## Searching crystals of space group R3m for a target elastic constant C13

The question is which of 14 crystals of space group R3m has an elastic constant C13 of 24.14 GPa, within 5.00 GPa. We calculate the elastic constant C13 one candidate at a time with SevenNet-l3i5 in SevenNet. The volume per atom for each candidate is already known from earlier calculations:

| candidate | volume per atom (Å³) |
|---|---|
| Zn4HgTe2Se3 | 27.27 |
| Mg3Zn4O7 | 12.35 |
| Si3Ge7 | 22.62 |
| Al3In2As3P2 | 24.71 |
| CoCu2Ag | 13.35 |
| GaIn3Sb2As2 | 31.50 |
| MgHgS2 | 25.07 |
| HfTi4V2N7 | 9.64 |
| Al3InP2N2 | 16.24 |
| Ga2In2Sb3P | 30.53 |
| Al3BSb3As | 25.67 |
| Mo4SeS7 | 18.92 |
| CoNiRu2Si8 | 13.93 |
| HfTiPb2O6 | 13.66 |

For crystals of space group R3m, earlier results point to a trend: as the volume per atom goes up, the elastic constant C13 mostly goes down. So a larger volume per atom suggests a lower elastic constant C13, and we pick accordingly. First up is CoNiRu2Si8, with an elastic constant C13 of 154.51 GPa. Since the value is too high, we try Ga2In2Sb3P, which has a larger volume per atom of 30.53 Å³. Result: 21.76 GPa. This crystal fits the requirement, which wraps up the search after two runs.